Exercise: tuning the work function of ZrSnSe4 (single layer) through the biaxial strain in its plane

The task is to find the biaxial strain in its plane that brings the work function of ZrSnSe4 (single layer) to 6.11 eV, within 0.01 eV. Each run is a calculation with LDA in VASP. The calculations are limited to the settings -1.6, -0.8, 0, +0.8 and +1.6 %.

A first calculation at 0 % yields 5.98 eV. We are below the target. To find the direction, we make a second run at -1.6 %. It yields 5.83 eV.

We draw a straight line through the last two results. It meets the target near +1.39 %. We run at +1.6 %, the closest setting, and get 6.11 eV. This is within the tolerance. The search ends here.

Here are all the runs in a single table. The rows follow the sequence of the work.

| strain (%) | work function (eV) |
|---|---|
| 0 | 5.98 |
| -1.6 | 5.83 |
| 1.6 | 6.11 |